## Finding the biaxial strain in the (0001) plane that gives TiMoN2 (P-6) a chosen volume per atom

Our aim is a volume per atom of 10.676 Å³ for TiMoN2 (P-6), within 0.020 Å³, by choosing the biaxial strain in the (0001) plane. We find the right setting through r2SCAN calculations done with VASP. For this question, results are available only for -0.8, 0, +0.8 and +1.6 %.

A first run at 0 % gives a value of 10.539 Å³.

The result is too low. Physics helps with the next choice here: stretching a crystal usually gives it more volume. Following this, we move to +0.8 %, which gives 10.665 Å³. This value is close enough to the target, so the search is finished.